The aim is a Young's modulus of 303.52 GPa for SnO2 (rutile), within 10.00 GPa, by changing the share of Sn replaced by Ge. Each setting was calculated with PBEsol, using VASP. Since the calculations can only be done at 0, 25, 50, 75 and 100 %, the question really comes down to which of these settings gets closest.

Starting at 25 %, the value is 233.66 GPa. Too low so far. To see which way the value moves, a second run was made at 50 %, with the result 245.45 GPa.

That step went the right way but not far enough, so the next run is at 100 %, further on. It gives 334.02 GPa. If the value changed linearly, the target would be reached near 83 %. So the next run is at 75 %, the nearest setting available, giving 282.65 GPa. The search ends without a match. The target of 303.52 GPa falls between the results for the neighbouring settings 75 % and 100 %, and both miss it by more than the tolerance. 75 % comes closest, with 282.65 GPa. Interpolating linearly, the target would be reached at roughly 85 %.